# Finding the biaxial strain in the (0001) plane at which Mo2TeSe3 (P3m1) reaches a target maximum zone-centre phonon frequency without LO shift

The aim is to find the biaxial strain in the (0001) plane at which Mo2TeSe3 (P3m1) has a maximum zone-centre phonon frequency without LO shift of 352 cm⁻¹, to within 1 cm⁻¹. The runs use PBE+D3(BJ) in GPAW 26.7.0. Keep in mind that runs are restricted to -3, -2, -1 and 0 %.

Run one is at 0 % and yields 344 cm⁻¹.

We started at the end of the range, and the result came out too low. That leaves settings on one side only. Next is -2 %, which gives 349 cm⁻¹.

A linear estimate from the last two points puts the target near -3.2 %. We run the closest available setting, -3 %, and get 352 cm⁻¹.

This meets the target, and we stop.